Sought: the biaxial strain in the (0001) plane at which CoRu5 (P-3m1) has an in-plane stress of -15.308 GPa, within 2.000 GPa. Calculations with PBE in VASP 6.6.1. Of all settings, only -3, -1.5, +1.5 and +3 % can be used for runs.

First run at +1.5 % gives 8.412 GPa. The result is too high, and more stretching needs more tensile stress. The search therefore continues with -3 %, giving -22.340 GPa. A straight line through the last two results points to about -2.0 %. The nearest setting, -1.5 %, gives -10.316 GPa. Neither -3 % nor -1.5 %, the two settings whose results enclose -15.308 GPa, is within tolerance. -1.5 % is closer, giving -10.316 GPa. A straight line between them places the target at approximately -2.1 %.